### Which biaxial strain in the (100) plane brings Ag2SO4 (Fddd) to the set mean nearest-neighbour distance

The question is at which biaxial strain in the (100) plane the mean nearest-neighbour distance of Ag2SO4 (Fddd) comes to 1.7304 Å, within 0.0010 Å. It is settled by r2SCAN calculations run in VASP. We can run at -3, -2, -1 and 0 %, nothing in between.

At -2 % the result is 1.7194 Å. Stretching a crystal usually moves its atoms apart. With the current value too low, that points to -1 %, which gives 1.7262 Å. By a straight line through the last two points, the target lies at about -0.4 %. The run at 0 %, the closest setting available, gives 1.7330 Å. No available setting gives 1.7304 Å within the tolerance. Between the neighbours -1 % and 0 % it would be reached at about -0.4 %, judging by a straight line through their results. Closest run: 0 %, 1.7330 Å.